Identifying crystals of space group R-3m with a target formation energy

Among 13 crystals of space group R-3m, we seek one with a formation energy of -1.3203 eV/atom to within 0.1000 eV/atom, calculating the formation energy with PBEsol in Quantum ESPRESSO for one candidate at a time.

Previously computed values of the mean nearest-neighbour distance are collected for all candidates in the following table.

| candidate | mean nearest-neighbour distance (Å) |
|---|---|
| Ti8C5 | 2.10 |
| Ba2MgB2O6 | 1.70 |
| Al2CO | 1.95 |
| Ba2TaSnO6 | 2.20 |
| TlBi | 3.47 |
| RhPb | 2.78 |
| NaClF2 | 1.96 |
| Li4NiRu3O8 | 2.06 |
| ZrTi4N5 | 2.12 |
| CoPdSi4 | 2.32 |
| Sc3Al2N5 | 2.14 |
| Zr4VC5 | 2.27 |
| Ti4CN3 | 2.11 |

In the case of crystals of space group R-3m, earlier work shows that a larger mean nearest-neighbour distance is largely associated with a higher formation energy, and the search is steered accordingly.

1. Ti8C5 is calculated first and gives -0.8262 eV/atom.
2. The result is above the target, so Al2CO, with a smaller mean nearest-neighbour distance of 1.95 Å, is calculated next and gives -1.2939 eV/atom.

This crystal thus satisfies the target, and the search ends after two runs in total.